TaNb4N5 (R-3m): setting the lattice parameter a by pressure

The question is which pressure brings the lattice parameter a of TaNb4N5 (R-3m) to 3.1204 Å, within 0.0030 Å. Calculations with SevenNet-0 in SevenNet 0.13.0 answer it. The set of possible settings is limited to 0, 4, 8, 12 and 16 GPa.

Starting at 16 GPa yields 3.0979 Å.

The value so far is too low. It is known that pressure usually shortens the lattice parameters. This points to 8 GPa. The run there gave 3.1223 Å.

The value falls inside the tolerance. The search took two runs in all.

By interpolation, the setting for exactly 3.1204 Å is about 8.62 GPa.